**Which of the films that contain indium has the wanted surface energy**

I looked for a surface energy of 0.391 J/m², within 0.030 J/m², among 16 films that contain indium. Each candidate was calculated in turn, using PET-MAD-S 1.6 in UPET. From earlier calculations, the candidates have the following mean nearest-neighbour distances.

| candidate | crystal structure | film | mean nearest-neighbour distance (Å) |
|---|---|---|---|
| AlGa2InP4(010) | Cm | 7.8 Å | 2.3506 |
| InAu3Sb2(001) | I4/mmm | 8.6 Å | 2.7723 |
| AlGa4InAs2P4(010) | Cm | 11.9 Å | 2.3783 |
| In2Sn(010) | C2/m | 5.0 Å | 3.1997 |
| GaIn2SbP2(11-20) | P3m1 | 6.4 Å | 2.5076 |
| AlIn3P4(11-20) | P3m1 | 6.1 Å | 2.4496 |
| In2SbP(11-20) | R3m | 8.8 Å | 2.6090 |
| LiIn2Ru(110) | Heusler | 9.1 Å | 2.7478 |
| In2SbAs(11-20) | R3m | 6.6 Å | 2.6794 |
| Al2GaIn2Sb5(11-20) | R3m | 6.8 Å | 2.7001 |
| InCl(100) | Cmcm | 6.4 Å | 2.7427 |
| AlIn4As5(11-20) | R3m | 8.5 Å | 2.5641 |
| Y2ScInN4(010) | Cm | 5.1 Å | 2.1866 |
| In6SbAs2P3(10-10) | P31m | 13.0 Å | 2.5735 |
| Al2Ga2InAs5(010) | Cm | 6.2 Å | 2.4545 |
| Ga2InAs3(100) | Imm2 | 10.2 Å | 2.4742 |

The choice follows a trend seen for films that contain indium: where the mean nearest-neighbour distance is larger, the surface energy is mostly lower.

I started with LiIn2Ru(110), which gave 0.987 J/m². The value was too high, so the next candidate needed a larger mean nearest-neighbour distance. In2Sn(010) has 3.1997 Å. Its result was 0.393 J/m². This one fits, so I stopped here.